Which of 16 films with (110) faces has an electron affinity of 4.15 eV, within 0.10 eV? We calculate the electron affinity for one candidate at a time. Each run uses PBE0@PBE in GPAW. The atomic positions and cells had already been relaxed with PBE.

The band gap of each candidate was calculated earlier. The next table gives these values.

| candidate | crystal structure | film | band gap (eV) |
|---|---|---|---|
| SrCa2H2F4(110) | – | 10 Å, H at the surface | 6.3 |
| SrCO3(110) | Pnma | 5.6 Å | 6.0 |
| Na2HgO2(110) | I4/mmm | 9.8 Å | 4.2 |
| Ga5Sb3P2(110) | – | 11 Å, P at the surface | 1.3 |
| Pb5TeS4(110) | C2/m | 8.2 Å | 2.4 |
| ZrSiO4(110) | I4_1/amd | 7.1 Å | 6.9 |
| Y2Si2O7(110) | C2/m | 10.8 Å | 6.6 |
| GaP(110) | zinc blende | 3.9 Å | 3.3 |
| Cd2As2O7(110) | C2/m | 16.7 Å | 4.2 |
| CdS(110) | zinc blende | 10.5 Å | 3.1 |
| Al2O3(110) | C2/m | 8.6 Å | 5.7 |
| Pb6Te2SeS3(110) | P2/m | 7.6 Å | 1.9 |
| Zn3SO2(110) | Cmc2_1 | 5.2 Å | 4.1 |
| TaAlO4(110) | C2/m | 10.9 Å | 6.4 |
| NbBO4(110) | I4_1/amd | 8.9 Å | 5.4 |
| Rb2BrCl(110) | P4/mmm | 14.5 Å | 5.8 |

The choice is guided by earlier results for films with (110) faces. In those, the band gap and the electron affinity mostly move in opposite directions. A larger band gap therefore points to a smaller electron affinity.

Y2Si2O7(110) is calculated first. Its electron affinity is 1.40 eV.

The last result is too low. We therefore try Pb5TeS4(110), whose band gap of 2.4 eV is smaller. This gives 3.01 eV.

We are below the target. Next is Ga5Sb3P2(110), with a smaller band gap of 1.3 eV. Its result is 4.10 eV.

This is the crystal we were looking for. The search stops here.